We search for the strain along [0001] under uniaxial stress that brings the minimum direct gap of Al3Ga2InN6 (P3m1) to 1.258 eV. The tolerance is 0.020 eV. All runs use PBEsol in VASP. The settings available for runs are -3, -2, -1 and 0 %, and no others.

The first run, at -2 %, gives 1.375 eV. The value is above the target. The direction is not yet known, so a second run follows at -3 %. It gives 1.451 eV. By a linear estimate, the target lies at about -0.5 %. The next run is at 0 %, the nearest available setting. It yields 1.204 eV. Drawing a straight line through the last two results gives about -0.7 %. The nearest setting we can use is -1 %. There the value is 1.293 eV. Neither -1 % nor 0 % gives a result within the tolerance. Their results lie on either side of 1.258 eV. Of the two, -1 % comes closer, with 1.293 eV. A straight line through both results meets the target at about -0.6 %.

The table below lists all runs in the order they were made.

| strain (%) | minimum direct gap (eV) |
|---|---|
| -2 | 1.375 |
| -3 | 1.451 |
| 0 | 1.204 |
| -1 | 1.293 |